# Sc2Hg3Sb4 (P-43m): minimum direct gap controlled by strain along [110] under uniaxial stress

The minimum direct gap of Sc2Hg3Sb4 (P-43m) is to be brought to 0.598 eV, within 0.006 eV, by varying the strain along [110] under uniaxial stress. Each run is a revTPSS calculation in VASP. The crystal structures were relaxed beforehand with r2SCAN. Only the settings 0, +1.2, +2.4 and +3.6 % are available for runs.

A first run at +1.2 % yields 0.578 eV. The value is below the target, but one run cannot show the direction. At +2.4 % the result is 0.550 eV.

A straight line through the last two runs reaches the target at about +0.3 %. The nearest available setting is 0 %, which gives 0.610 eV. The target 0.598 eV lies between the results of the neighbouring settings 0 % and +1.2 %, yet both miss the tolerance. Closest: 0 %, giving 0.610 eV. Linear interpolation puts the target at about +0.4 %.